The goal is to find the biaxial strain in the (001) plane that gives Li3SbO4 (I4/mmm) a band gap of 2.39 eV, within 0.01 eV. Calculations with r2SCAN in the unnamed code are used for this. Before these calculations, all structures were relaxed with PBEsol. Results can be computed for 0, +0.8, +1.6 and +2.4 %, but not for any other setting.

At 0 %, the first run gives 2.49 eV. A value above the target at the end of the range leaves only one direction open. The run with +1.6 % comes next and gives 2.42 eV. I drew a straight line through the last two results. It meets the target at about +2.29 %. The nearest setting is +2.4 %, which gives 2.39 eV. The result matches 2.39 eV within the tolerance. So the search stops after three runs.